The aim is to find, among 9 crystals that contain gadolinium, a crystal with a volume per atom of 16.9 Å³, allowing 0.5 Å³. Calculations with PBE+U in VASP 6.6.1 are done for one candidate after another.

The table below lists the mean atomic mass of each candidate, which is already known.

```
candidate            mean atomic mass (u)
GdTiFe11 (Imm2)                      63.0
Gd2FeSbO7 (Imma)                     54.9
GdSiBO5 (P3_121)                     34.5
Gd2Ni17Si9 (Fmmm)                    55.9
GdCd4Pd (Cmcm)                      118.9
Gd3Si2BrO8 (Ima2)                    52.6
GdNb2CuPd8 (I4/mmm)                 104.8
GdBO3 (C2/c)                         43.2
NaGdTe2 (Fd-3m)                     108.9
```

Earlier results give a useful pointer here: among crystals that contain gadolinium, those with a higher mean atomic mass tend, in most cases, to have a larger volume per atom as well.

For GdBO3, the first candidate, the calculated volume per atom is 11.6 Å³. That falls short of the target, which points to a higher mean atomic mass. The next candidate is GdTiFe11 (63.0 u), and it yields 13.1 Å³. Fitting a straight line to the last two results places the target at a mean atomic mass of about 113.2 u. Among those left, NaGdTe2 with 108.9 u comes closest, and the calculation returns 32.5 Å³. As the value is too high, the next candidate should have a lower mean atomic mass. For GdNb2CuPd8, with 104.8 u, the calculation gives 16.3 Å³. The search can be summarised briefly. Its guiding rule and the values found so far indicate a mean atomic mass between 104.8 u and 108.9 u for the wanted crystal. No candidate left to try has a value in that window, and so the search concludes without a result. Across the four runs, the value nearest the mark was 16.3 Å³, obtained for GdNb2CuPd8.